For WSeS (P6_3mc), we look for the shear strain between [1-100] and [11-20] that gives a mean nearest-neighbour distance of 2.4464 Å within 0.0008 Å. The mean nearest-neighbour distance is calculated with PBE+D3(BJ), using GPAW 26.7.0. The available settings are 0, +1.5, +3 and +4.5 %. Values between them cannot be run.

The first setting tried is 0 %, which gives 2.4515 Å. The result of the first run, made at the edge of the range of settings, was above the target. This leaves settings on one side only. Of these, +3 % is run next, with the result 2.4408 Å. A linear estimate from the last two runs puts the target near +1.4 %. We use the closest available setting, +1.5 %. It gives 2.4461 Å. This lies within the tolerance around the target, and the search is complete after three runs.